Among 12 crystals that contain titanium, a crystal is sought with a formation energy of -0.4084 eV/atom, within a tolerance of 0.1000 eV/atom. The formation energy of each candidate is calculated in turn with PBEsol, using VASP 6.6.1. For each candidate, the mean atomic mass is already available and is listed below.

```
candidate    structure  mean atomic mass (u)
TiCo2W          P4/mmm                  87.4
HfTi3V2N6         Pmm2                  42.3
LaTiO3            P3m1                  47.0
ZrHfTi2O8         C2/m                  41.1
Ti4Ge2SnC3        P3m1                  49.1
Hf2Ti2Si3Ge         Pm                  76.2
TiPd2Ir        Heusler                 113.2
TiRuCN              Cm                  43.7
Ti2SnCN2          P3m1                  42.4
TiWN            P4/nmm                  81.9
Ti3V3Si2Ge       P-62m                  47.2
Sr2TiRuO6       P4/mmm                  42.0
```

Earlier results for crystals that contain titanium show that those with a higher mean atomic mass mostly have a higher formation energy, and this guides the choice of candidates.

The first calculation, for Ti2SnCN2, gives a formation energy of -0.7315 eV/atom.

Being too low, this value points to a crystal with a higher mean atomic mass. Ti4Ge2SnC3, with 49.1 u, is calculated next and gives 0.1054 eV/atom.

A linear estimate from the last two results suggests a mean atomic mass of roughly 45.0 u. Among the candidates left, TiRuCN (43.7 u) is nearest, and its calculation yields -0.4577 eV/atom.

This crystal thus satisfies the criterion, and the search ends here.